Finding the biaxial strain in the (100) plane at which Zn6Cd2TeSeS6 (Pm) reaches the wanted volume per atom

Using Stillinger-Weber in LAMMPS, we search for the biaxial strain in the (100) plane at which the volume per atom of Zn6Cd2TeSeS6 (Pm) equals 22.504 Å³ within 0.040 Å³. The available settings are limited to 0, +1, +2 and +3 %.

At +1 %, the first run gives 22.798 Å³. It is known that stretching a crystal usually gives it more volume. With the value too high, the next setting is 0 %, and it gives 22.528 Å³. This is within tolerance of the target, so the search ends.